At which pressure does the density of TiPdSi2 (P2_1/m) reach 6.29 g/cm³, within 0.02 g/cm³? Calculations with PBEsol in VASP answer this question. Only the following settings are available for the runs: 0, 3, 6 and 9 GPa.

At 0 GPa, the first run gives 5.95 g/cm³. It is known that pressure raises the density. As the current value is too low, the next setting is 6 GPa, and it gives 6.18 g/cm³. From a linear estimate through the last two runs, the target lies at about 8.9 GPa. The closest setting, 9 GPa, gives 6.28 g/cm³. With this, the search is complete after three runs.